The aim is to find the strain along [1-100] under uniaxial stress for which Al2CS (R3m) has a uniaxial stress of 1.2 GPa, with a tolerance of 0.2 GPa. Each run is a calculation with PET-OMAD-S in UPET. Results can be looked up for the settings -1, -0.5, +0.5 and +1 %, but not for any intermediate setting.

A first calculation at -1 % yields -1.8 GPa.

The value so far is too low. Since more stretching needs more tensile stress, the next run moves to +0.5 %, which gives 0.9 GPa.

The value moved toward the target, though not far enough. A run further on, at +1 %, gives 1.8 GPa.

The target of 1.2 GPa lies between the results for +0.5 % and +1 %, two neighbouring settings, and neither comes close enough. The best available is +0.5 % at 0.9 GPa. Interpolating linearly between them puts the target at roughly +0.67 %.